Biaxial strain in the (110) plane as a control on the mean nearest-neighbour distance of CrO2 (P4_2/mnm)

Using PBEsol in GPAW, we look for the biaxial strain in the (110) plane that brings the mean nearest-neighbour distance of CrO2 (P4_2/mnm) to 1.868 Å, allowing a tolerance of 0.002 Å. No settings other than -2.4, -1.6, -0.8 and 0 % were considered in the runs.

Starting at -0.8 %, the result is 1.879 Å.

The current value is too high, and the physics offers a clear guide here: stretching a crystal usually moves its atoms apart. Following this, the search turns to -1.6 %, where the value is 1.867 Å.

The value falls within the tolerance, and the search stops here, having used two runs.

Interpolated between the runs, the setting for exactly 1.868 Å is about -1.533 %.